At which biaxial strain in the (001) plane does the volume per atom of TiRh (P4/mmm) reach 15.13 Å³, within 0.01 Å³? You answer this with PBE calculations in Quantum ESPRESSO 7.5. For this task, you pick your runs from 0, +1.2, +2.4 and +3.6 % and from nothing else.

A first calculation at 0 % gives 15.00 Å³.

So far the result is too low. We know that stretching a crystal usually gives it more volume. This tells us which side to search, and the next run uses +1.2 %, which gives 15.09 Å³.

The last step went the right way but not far enough, so the next run goes further, to +2.4 %. It gives 15.13 Å³.

The value is within the tolerance, and the search ends after three runs.

Here are all the runs so far, listed in the order in which they were done.

```
strain (%)  volume per atom (Å³)
0                          15.00
1.2                        15.09
2.4                        15.13
```